At which biaxial strain in the (0001) plane does the mean nearest-neighbour distance of SiSn (wurtzite) come to 2.611 Å, within 0.001 Å? Calculations with GFN1-xTB in tblite 0.8.0 answer the question. For this question, the data set offers runs at 0, +1, +2 and +3 % and nowhere else.

Starting at +2 %, the calculation gives 2.630 Å.

Because the value is too high and stretching a crystal usually moves its atoms apart, the search chooses 0 % next. That run returns 2.611 Å.

This value falls within the tolerance of the target, so the search ends here after two runs.